## The biaxial strain in the (001) plane that gives CoCu4IrWMo (Amm2) a chosen mean nearest-neighbour distance

Task: find the biaxial strain in the (001) plane at which the mean nearest-neighbour distance of CoCu4IrWMo (Amm2) reaches 2.4900 Å, within 0.0020 Å. Calculations with PBEsol in VASP answer this. Runs are possible only at -1, -0.5, 0, +0.5 and +1 %.

A first calculation at 0 % returns 2.4822 Å. So far the result is too low, and stretching a crystal usually moves its atoms apart. That points to +1 %, which gives 2.4991 Å. A straight line through the last two runs reaches the target near +0.46 %. The nearest available setting is +0.5 %, which gives 2.4907 Å. Close enough to 2.4900 Å. The search stops after three runs.